For TiO2 (I4_1/amd), we look for the pressure that gives a change in volume per atom of -3.27 % within 0.20 %. The change in volume per atom is calculated with Buckingham, using LAMMPS. The available settings are 3, 6, 9 and 12 GPa. Values between them cannot be run.

Starting at 12 GPa, the calculation gives -6.34 %.

The result of the first run, made at the edge of the range of settings, was below the target. This leaves settings on one side only. Of these, 6 GPa is run next, with the result -3.36 %.

With -3.36 % at 6 GPa, the target of -3.27 % is met.